One of 11 films with (100) faces is wanted whose surface energy is 1.658 J/m² within 0.050 J/m². The surface energy comes from PET-OMat-S+D3(BJ) runs in UPET 0.3.1, one crystal per run. Earlier calculations give the following mean nearest-neighbour distances for the candidates.

```
candidate         crystal structure    film  mean nearest-neighbour distance (Å)
GaInN2(100)                  Pmn2_1   5.1 Å                                 1.95
Al3Ga2As3P2(100)               Imm2   7.9 Å                                 2.39
PbO2(100)                      Pbcn   5.1 Å                                 2.08
Ga3Fe(100)                 P4_2/mnm   9.3 Å                                 2.40
B3PN2(100)                     Imm2   6.9 Å                                 1.60
GaInP2(100)                  Pmn2_1   8.0 Å                                 2.40
Al5Sb2P3(100)                 I-4m2   8.1 Å                                 2.41
In2AsN(100)                  Pmn2_1   5.8 Å                                 2.25
MgSiN2(100)                  Pna2_1   5.3 Å                                 1.75
Hg5Te3Se2(100)                   C2  15.4 Å                                 2.66
GaAlP2(100)                   P-4m2  13.4 Å                                 2.34
```

Guide for the choice: in earlier results for films with (100) faces, the surface energy was mostly lower where the mean nearest-neighbour distance was larger.

First run: GaInP2(100), giving 0.875 J/m². Since that is too low, GaInN2(100), with a smaller mean nearest-neighbour distance of 1.95 Å, is next. Result: 1.688 J/m². It meets the target 1.658 J/m², and the search ends with this crystal.